Among 14 crystals that contain lanthanum, which one has a transverse speed of sound of 3.32 km/s, within 0.09 km/s? To answer this, we calculate the transverse speed of sound with MACE-MPA-0 in MACE, one candidate after another.

The mean nearest-neighbour distance of each candidate is known from earlier calculations. The values are listed below.

```json
[
  {"candidate": "LaAuS2", "structure": "Pnnm", "mean nearest-neighbour distance (Å)": 2.478},
  {"candidate": "La3Al2FeO9", "structure": "Cmmm", "mean nearest-neighbour distance (Å)": 2.058},
  {"candidate": "NaLaTi2O6", "structure": "Pmm2", "mean nearest-neighbour distance (Å)": 2.071},
  {"candidate": "KLaHfO4", "structure": "P4/nmm", "mean nearest-neighbour distance (Å)": 2.184},
  {"candidate": "LaAs", "structure": "rock salt", "mean nearest-neighbour distance (Å)": 3.102},
  {"candidate": "LaMgPO", "structure": "R-3m", "mean nearest-neighbour distance (Å)": 2.458},
  {"candidate": "LaAuSe2", "structure": "Pnnm", "mean nearest-neighbour distance (Å)": 2.606},
  {"candidate": "LaMg2NbO6", "structure": "C2/m", "mean nearest-neighbour distance (Å)": 2.033},
  {"candidate": "K2La2Si3O10", "structure": "I4/mmm", "mean nearest-neighbour distance (Å)": 1.959},
  {"candidate": "CaLaPO", "structure": "R-3m", "mean nearest-neighbour distance (Å)": 2.503},
  {"candidate": "LaGdSO2", "structure": "P3m1", "mean nearest-neighbour distance (Å)": 2.470},
  {"candidate": "LaTiAl2O6", "structure": "P-3m1", "mean nearest-neighbour distance (Å)": 1.943},
  {"candidate": "Ba2LaTi3O8", "structure": "P4/mmm", "mean nearest-neighbour distance (Å)": 2.161},
  {"candidate": "LaZn3O4", "structure": "P-43m", "mean nearest-neighbour distance (Å)": 2.107}
]
```

The choice is guided by a trend. For crystals that contain lanthanum, those with a larger mean nearest-neighbour distance mostly show a lower transverse speed of sound.

The starting candidate is LaMg2NbO6. The value obtained is 3.03 km/s. Too low. We move to a smaller mean nearest-neighbour distance and select LaTiAl2O6, with 1.943 Å. There the value is 3.41 km/s. The search is complete after two runs. This is the crystal sought.